We searched for the biaxial strain in the (001) plane that brings the minimum direct gap of PtS (P4_2/mmc) to 0.434 eV within 0.007 eV, using PBE in FLEUR. Structures were relaxed beforehand with PBEsol. No setting other than -3, -2, -1 and 0 % can be run.

The first run, at 0 %, gives 0.563 eV. With the first run at an extreme setting and its value too high, the search can only continue to one side. -1 % gives 0.530 eV. Continuing in the same direction to -3 % gives 0.429 eV, since the last step was not enough. The result is within tolerance, which ends the search after three runs.